**Targeting a prescribed density of Ni3PtSi3Ge (Pm) via the biaxial strain in the (001) plane**

The target is a density of 8.271 g/cm³ ± 0.020 g/cm³ for Ni3PtSi3Ge (Pm). The biaxial strain in the (001) plane is varied and each setting is evaluated with PBE in VASP. Calculations are available only at the following settings: -2.4, -1.2, 0, +1.2 and +2.4 %.

Starting at 0 %, the calculation returns 8.173 g/cm³. The current value is too low. Since stretching a crystal usually lowers its density, the next run uses -2.4 % and gives 8.360 g/cm³.

A straight line through the last two runs reaches the target at about -1.3 %. The nearest available setting, -1.2 %, gives 8.266 g/cm³. As this is within tolerance of the target value, no further runs are needed.